**Search among crystals that contain niobium for a chosen formation energy**

We searched 14 crystals that contain niobium for one with a formation energy of -2.5378 eV/atom, to within 0.1000 eV/atom. Candidates were calculated one after the other with r2SCAN in the unnamed code.

The mean atomic mass of every candidate is known in advance and is listed below.

\begin{tabular}{lr}
\hline
candidate & mean atomic mass (u) \\
\hline
Nb3Ag (Cmmm) & 97 \\
SrCa5Nb2O8 (I4/mmm) & 38 \\
Ba2NbRuO6 (Fm-3m) & 56 \\
ZrNbSi (P3m1) & 71 \\
Nb3B2 (P4/mbm) & 60 \\
HfNbC2 (P4/mmm) & 74 \\
TaNbC (P3m1) & 95 \\
Nb2N3 (P-3m1) & 46 \\
Nb5C2N3 (P-6m2) & 53 \\
HfNbN (P4/nmm) & 95 \\
TiNbN (P3m1) & 52 \\
NbNiMo2 (Heusler) & 86 \\
Ta3NbCr8 (P3m1) & 88 \\
TiTa2NbN4 (I-4m2) & 70 \\
\hline
\end{tabular}

Among crystals that contain niobium, a higher mean atomic mass mostly goes with a higher formation energy, according to earlier results. This guides which candidate to try next.

1. For the first candidate, Nb3B2, the calculation yields a formation energy of -0.7156 eV/atom.
2. This is too high, so the next candidate should have a lower mean atomic mass. We chose Nb2N3, with a mean atomic mass of 46 u, which gives -0.9115 eV/atom.
3. This is above the target, so we turned to SrCa5Nb2O8, whose mean atomic mass of 38 u is lower. Its result is -2.6057 eV/atom.

The search is complete: this is the crystal being looked for.